At which biaxial strain in the (0001) plane does the density of ZnS (P6_3mc) reach 4.27 g/cm³, within 0.01 g/cm³? This is determined by calculations with PET-OMat-S in UPET 0.3.1. No settings other than -4.5, -3, -1.5 and 0 % were considered in the calculations.

The search is started at 0 %, where 4.00 g/cm³ is obtained.

The next run used -3 %, which gave 4.18 g/cm³. This setting was chosen on the side indicated by physics, since stretching a crystal usually lowers its density and the preceding value was too low.

The last two runs, joined by a straight line, place the target at about -4.5 %. At -4.5 %, the nearest setting available, 4.27 g/cm³ is obtained.

The target 4.27 g/cm³ is thereby reached within the tolerance, and no further runs were made.